Search among 12 crystals that contain vanadium for a volume per atom of 13.5 Å³ (tolerance 0.2 Å³). Each candidate run separately, PBE+U in VASP. Table of candidates with mean atomic mass, known in advance:

| candidate | mean atomic mass (u) |
|---|---|
| KVNiF6 (Imma) | 29.19 |
| VCd3RhO6 (P-1) | 53.37 |
| VNiCuO4 (Cmcm) | 33.88 |
| VHg2O4 (spinel) | 73.73 |
| Ba2VGaO5 (Ima2) | 52.81 |
| Sr2TaVO7 (Cmcm) | 47.19 |
| VAl2O4F (P3_2) | 23.49 |
| Cs2Rb6VO6 (P6_3cm) | 61.70 |
| VFe3P4O16 (Pm) | 24.93 |
| BaLiV2F11 (I4/m) | 30.34 |
| ScVBi2O6 (C2/c) | 60.99 |
| Ba2VSbO6 (I4/mmm) | 54.34 |

For crystals that contain vanadium, earlier results give a trend: where the mean atomic mass is higher, the volume per atom is mostly larger. The choice of candidates follows this.

Run 1, BaLiV2F11: volume per atom 11.9 Å³.

Below target, so higher mean atomic mass next: VNiCuO4, mean atomic mass 33.88 u, gives 11.2 Å³.

Against the heuristic: VNiCuO4 is further from the target. Mean atomic mass is not all that counts. Continuing. To bring the result up, Sr2TaVO7 is calculated next, with a higher mean atomic mass of 47.19 u. It gives 13.4 Å³.

This crystal fits. No further candidates checked.